**On the choice of shear strain between [001] and [010] that gives Ga3AlN4 (Cm) a desired minimum direct gap**

For Ga3AlN4 (Cm), the aim is to find the shear strain between [001] and [010] at which the minimum direct gap comes to 4.55 eV within 0.01 eV. Calculations with PBE0@PBE, carried out in GPAW 26.7.0, settle the matter. It should be said that the structures were not relaxed in these calculations but had been relaxed beforehand with LDA. Only the settings 0, +1.5, +3 and +4.5 % are open to calculation, which means that the value in question has to be located within this fixed set.

A first calculation at +4.5 % yields 4.44 eV. The search began at an end of the available settings, where the result proved too low. With every remaining option on the opposite side, the natural next step was +3 %, and it produced 4.50 eV. Taking the last two results as lying on a straight line gives an estimate of about +1.7 % for the target. The closest setting available is +1.5 %, where the calculation gives 4.55 eV. The value is within the tolerance, so the search stops at this point.